Question: at which biaxial strain in the (110) plane does the minimum optical phonon frequency of LiCl (rock salt) reach 244 cm⁻¹, within 2 cm⁻¹? I answer it with LDA calculations in SIESTA. Runs are possible at -2, -1, +1 and +2 % only, so I have to work with those points.

The first setting I try is -1 %. Result: 266 cm⁻¹.

The value is above the target, but one point is not enough to know which way to go. At +1 % I get 243 cm⁻¹.

Close enough to 244 cm⁻¹. I stop the search after two runs.